# Sc2ZnSi (P4/mmm): adjusting pressure to reach a target density

The aim is to find the pressure at which Sc2ZnSi (P4/mmm) has a density of 4.47 g/cm³, to within 0.01 g/cm³. The runs use PBEsol in VASP. The settings available for the runs are 0, 1.5, 3, 4.5 and 6 GPa, and no others.

The first run, at 0 GPa, gives 4.33 g/cm³. The current value is too low. From physics, pressure raises the density. That points us to 1.5 GPa, and the run gives 4.41 g/cm³. Following a straight line through the two latest results, the target should lie near 2.6 GPa. The run at 3 GPa, the nearest setting, gives 4.47 g/cm³. The result matches the target within the tolerance, so we stop here.